We set out to find which strain along [100] under uniaxial stress gives CuAg5Sn2 (Pmm2) a transverse strain of −1.159 %, within 0.100 %, by calculating with PBE in the unnamed plane-wave code. Only certain settings are open to the calculations here, namely -3, -1.5, +1.5 and +3 %.

We begin at +1.5 %, which yields −0.585 %. At this point the value is too high. It is well established that a crystal that is stretched in one direction usually shrinks across it, so +3 % is the sensible next step. It gives −1.118 %. That is within the tolerance, so the search stops here.